### Matching a required effective hole mass within crystals that contain aluminium

Which of 12 crystals that contain aluminium has an effective hole mass of 0.243 mₑ, within 0.020 mₑ? The effective hole mass is calculated with r2SCAN in the unnamed plane-wave code, one candidate at a time. Values of the band gap, taken from earlier calculations, are listed for all candidates.

| candidate | structure | band gap (eV) |
|---|---|---|
| MgAl4As4Se | R3m | 1.7 |
| ScAl2In3N6 | P31m | 1.7 |
| Al2InAsP2 | Imm2 | 1.7 |
| AlB5As2P4 | Cm | 1.0 |
| AlGa5P6 | C222 | 1.9 |
| Al2AsP | Pmn2_1 | 1.7 |
| AlGa2SbAs2 | Pm | 0.6 |
| Al3AuAs2Se2 | P-4m2 | 1.0 |
| AlGaCu2SeS3 | P1 | 1.5 |
| AlGaIn2Sb4 | P-4m2 | 0.4 |
| ScAl2B2N5 | R3m | 2.8 |
| AlB2SbP2 | P3m1 | 0.6 |

Earlier results for crystals that contain aluminium show that a larger band gap mostly goes with a larger effective hole mass. This guides the choice of candidates.

Starting with ScAl2B2N5 gives an effective hole mass of 0.742 mₑ. The value lies above the target, so AlB5As2P4 is chosen for its smaller band gap, 1.0 eV. It yields 0.246 mₑ. This meets the target within the tolerance, so the search ends here with this crystal.